The question for ZnGeN2 (Pna2_1) is which thickness of a film with (100) faces gives an ionisation energy of 5.488 eV within 0.010 eV. Runs with PBE in CP2K settle it. The crystal structures had been relaxed with PBEsol before these calculations. Only the settings 5.4, 8.2, 10.9 and 13.6 Å can be computed, and the search is restricted to them.

Starting from 8.2 Å, the calculation returns 5.552 eV. This is too high, and one run does not show which way to go. A second run at 5.4 Å gives 5.699 eV. Since the last step moved away from the target, we try 10.9 Å on the other side. The result is 5.524 eV. Since the last step fell short, we go on to 13.6 Å, which returns 5.490 eV. That meets the target of 5.488 eV within the tolerance. The search ends after four runs.